The aim is to find, among 13 crystals of space group R3m, one with a mean nearest-neighbour distance of 2.585 Å to within 0.040 Å. Each candidate is calculated in turn with PBEsol in VASP. For every candidate, the mean atomic mass is known beforehand and given below.

```
candidate	mean atomic mass (u)
Al7GaP8	31.6
GeSn3Te4	117.4
InCuAg2Au	118.2
GePb	139.9
Cu4AgPdSn2	88.2
Ge4SnS5	57.0
Cs2WI3Br3	118.9
InAuSeS	105.7
In2CS	68.4
AlAuS2	72.0
Al2CuAg	56.3
InBAsN	53.6
ZnHgO2	74.5
```

Among crystals of space group R3m, a higher mean atomic mass has mostly gone with a larger mean nearest-neighbour distance in earlier results, and the search uses this as a guide.

1. First, InCuAg2Au: the result is 2.748 Å.
2. This is too high, so the next candidate has a lower mean atomic mass: Cu4AgPdSn2, with 88.2 u. It gives 2.663 Å.
3. The straight line through the last two results reaches the target at a mean atomic mass of about 60.7 u. Next is Ge4SnS5, whose mean atomic mass of 57.0 u is nearest, and the result is 2.604 Å.

The result is close enough to 2.585 Å, and this crystal completes the search.